**Using the thickness of a film with (110) faces to reach a given surface energy for NbN (zinc blende)**

Using UPET 0.3.1 with PET-OMat-S, we search for the thickness of a film with (110) faces at which the surface energy of NbN (zinc blende) equals 0.30 J/m² within 0.01 J/m². The runs are restricted to 6.7, 10.1, 13.5 and 16.8 Å, and no other settings can be used.

The first run, at 10.1 Å, gives 0.67 J/m².

This is too high. With only one run it is not clear which way to go, so a second run is made at 6.7 Å. It gives 0.68 J/m².

That moved the value away from the target. We therefore try the other side, at 13.5 Å, and obtain 0.32 J/m².

Not far enough yet, so the next run goes further, to 16.8 Å. The result is 0.30 J/m².

This is within the tolerance, so the search stops here.

The table below lists every run described above, in the order in which they were carried out.

```
thickness (Å)  surface energy (J/m²)
10.1                            0.67
6.7                             0.68
13.5                            0.32
16.8                            0.30
```